# Determining the strain along [001] under uniaxial stress needed for a given volume per atom of Mg2SiO4 (spinel)

The task is to find the strain along [001] under uniaxial stress at which Mg2SiO4 (spinel) has a volume per atom of 9.75 Å³, allowing a deviation of 0.01 Å³. To do so, we perform calculations with rigid-ion Morse in LAMMPS 22 Jul 2025. The calculations can be carried out only at the following settings: 0, +0.8, +1.6 and +2.4 %.

A first calculation is made at +2.4 %. The result is 9.78 Å³. Our result is too high, and we use what is known to decide the next step. As stretching a crystal usually gives it more volume, the appropriate setting is +0.8 %. With it we obtain 9.71 Å³.

The last two runs define a straight line, which crosses the target at approximately +1.71 %. At the nearest available setting, +1.6 %, we obtain 9.75 Å³. The result meets the target of 9.75 Å³ within the tolerance, and no further runs are needed.

All of the calculations described above are gathered below, listed in the order in which they were made.

<table>
<tr><th>strain (%)</th><th>volume per atom (Å³)</th></tr>
<tr><td>2.4</td><td>9.78</td></tr>
<tr><td>0.8</td><td>9.71</td></tr>
<tr><td>1.6</td><td>9.75</td></tr>
</table>